Matching of a target formation energy within a set of crystals that contain boron

The task is to identify which of 8 crystals that contain boron has a formation energy of -0.88 eV/atom within 0.04 eV/atom. Candidates are calculated one after another with PBE, using SIESTA 5.4.2.

Values of volume per atom from earlier calculations are given below for all candidates.

| candidate | volume per atom (Å³) |
|---|---|
| ZrTi2B6 (R-3m) | 9.24 |
| Al2GaBAs4 (P-42m) | 21.33 |
| Al2B2PN3 (Cm) | 11.56 |
| B2SbAs (R3m) | 16.50 |
| AlBSb2 (P-4m2) | 24.26 |
| BC2N (Pmm2) | 5.98 |
| NbB2 (P6/mmm) | 9.30 |
| BAs (wurtzite) | 14.23 |

In earlier results for crystals that contain boron, the volume per atom and the formation energy mostly increase together. This relation, limited to crystals that contain boron, served as a guide in the search.

A first calculation is performed for Al2B2PN3 and yields a formation energy of -0.73 eV/atom.

As the value exceeds the target, a candidate with a smaller volume per atom is chosen, namely NbB2 (9.30 Å³), which yields -0.77 eV/atom.

This result is too high, so a crystal with a smaller volume per atom is taken next: ZrTi2B6, with a volume per atom of 9.24 Å³. It gives -1.05 eV/atom.

A volume per atom between 9.24 Å³ and 9.30 Å³ is indicated by the search rule together with the results obtained so far. Since no untried candidate has a volume per atom within these bounds, no further calculations were carried out. The closest result, -0.77 eV/atom, was obtained for NbB2.